Among 9 crystals that contain magnesium, which one reaches a band gap of 0.5 eV, to within 0.1 eV? Candidates are calculated one by one with LDA in SIESTA. Each candidate's mean atomic mass is already available and appears in the table below.

```
candidate          mean atomic mass (u)
MgCl2 (CdI2 type)                  31.7
Mg2AsI (R3m)                       62.6
Mg5Hg3SeS7 (P3m1)                  64.2
Mg2AsBr (P3m1)                     50.9
MgPb3Se2S2 (Cm)                   108.5
MgCN2 (P6_3/mmc)                   16.1
Mg2SiGeN4 (P2_1)                   25.7
MgCdHg3S5 (Imm2)                   89.9
MgSb2 (I4/mmm)                     89.3
```

Among crystals that contain magnesium, the mean atomic mass and the band gap have mostly moved in opposite directions in earlier results: where the mean atomic mass is higher, the band gap is usually smaller. The search uses this as a guide.

The calculation for MgCl2, the first candidate, gives 5.4 eV. Above target. The next choice is MgPb3Se2S2, with a higher mean atomic mass of 108.5 u, giving 0.5 eV. With this, the crystal that meets the target of 0.5 eV is found, and the search ends.